The task is to find the pressure for which the density of YS (rock salt) equals 4.801 g/cm³, allowing 0.005 g/cm³. Runs are done with PBE in Quantum ESPRESSO 7.5. Calculations are limited to the settings 0, 0.5, 1 and 2 GPa.

At 0 GPa the result is 4.750 g/cm³. 1 GPa next, because the value is too low and pressure raises the density. Result: 4.799 g/cm³. Inside the tolerance, so search finished. Total: two runs.